**Screening crystals that contain aluminium for a target effective hole mass**

This search looked for a crystal among 8 crystals that contain aluminium whose effective hole mass was 0.260 mₑ to within 0.050 mₑ. Each candidate was calculated separately with rSCAN in GPAW. The crystal structures had been relaxed with PBEsol before these calculations.

Earlier calculations had already given band gap for every candidate. These values are listed below.

```
candidate   structure  band gap (eV)
AlGaIn2O6       P-6m2          2.439
Al2O3            R-3c          7.011
AlGa2AsP2        P3m1          1.807
Al3GaP4         P-43m          1.938
Al4SbAs2P          Cm          1.184
Al3Ga3AsP5       P3m1          1.578
AlInO3       P6_3/mmc          2.995
Al2S3            R-3c          2.875
```

Among crystals that contain aluminium, a larger band gap had mostly gone with a larger effective hole mass in earlier results, and the choice was guided by this.

For the first candidate, AlGaIn2O6, the calculated effective hole mass was 1.892 mₑ.

To bring the value down toward the target, Al4SbAs2P was taken next for its smaller band gap of 1.184 eV. The result was 0.268 mₑ.

The target was met by Al4SbAs2P, at 0.268 mₑ, after two runs in total.